I search for the pressure that gives ZrReTe2S2 (P-6m2) a change in volume per atom of -1.96 %, within 0.20 %. The runs use r2SCAN+rVV10 in VASP 6.6.1. I can run the calculations at 0.5, 1, 1.5 and 2 GPa and at no other settings.

The first run, at 1.5 GPa, gives -3.77 %. The value lies below the target. To find the direction, I add a run at 1 GPa, which gives -2.68 %. From the last two runs, a linear estimate gives about 0.67 GPa. The nearest available setting is 0.5 GPa, and there I get -1.45 %. Although -1.96 % falls between the results for the neighbouring settings 0.5 GPa and 1 GPa, neither of them comes within the tolerance, so the search ends without a match. Of the two, 0.5 GPa comes closest with -1.45 %, and interpolating linearly between them puts the target near 0.71 GPa.